### Finding the strain along [0001] under uniaxial stress at which ZrHfTiN3 (P3m1) reaches a target uniaxial stress

The goal is a uniaxial stress of -6.7 GPa for ZrHfTiN3 (P3m1), within 0.7 GPa, by adjusting the strain along [0001] under uniaxial stress. The runs below were done with PBEsol in Quantum ESPRESSO. Of all the settings one might want, only -2, -1, +1 and +2 % can actually be computed.

At +2 % the result is 6.6 GPa. The value so far is too high. Since more stretching needs more tensile stress, the next setting to try is +1 %, which gives 3.3 GPa. From a straight line through the two most recent results, the target should be at about -2.0 %. The run at -2 %, as close as possible to that, gives -6.9 GPa. This result is close enough to -6.7 GPa, and the search ends after three runs.